The objective is to find, among 13 crystals that contain antimony, a crystal whose bulk modulus is 98.6 GPa within 3.0 GPa. Each candidate is calculated separately with PBEsol in the unnamed code. Earlier calculations provide the mean nearest-neighbour distance for each candidate. These values are given in the following table.

```
candidate,mean nearest-neighbour distance (Å)
Ba2AgSbO6 (I4/m),2.15
Ga2In2Sb3As (Pmm2),2.64
AlIn4Sb5 (R3m),2.77
AlGa2In3Sb4P2 (C2),2.57
SrCaSbI (Pmmm),3.16
AuSnSb (P2_13),2.75
In4GeSb2Se (I-42m),2.69
PdSb (NiAs type),2.74
SbPO4 (Cmmm),1.80
AlIn2Sb3 (Imm2),2.72
V2AgSb3 (P-4m2),2.77
AlGa2InSb4 (Pmm2),2.68
LiSbSe2 (R-3m),2.80
```

Earlier results for crystals that contain antimony show that those with a larger mean nearest-neighbour distance mostly have a lower bulk modulus. This guides the choice of the next candidate.

Starting with LiSbSe2, the calculation yields a bulk modulus of 43.2 GPa.

To raise the result, the next crystal has a smaller mean nearest-neighbour distance: AlGa2In3Sb4P2, at 2.57 Å. Its calculation gives 54.0 GPa.

With the result too low, a candidate with a smaller mean nearest-neighbour distance is selected, namely Ba2AgSbO6 at 2.15 Å. It yields 110.9 GPa.

The results to date indicate that the sought crystal would have its mean nearest-neighbour distance in the range 2.15 Å to 2.57 Å. This follows from the rule that directed the search. Of the candidates still untried, none falls within this range. The best result obtained was 110.9 GPa, for Ba2AgSbO6.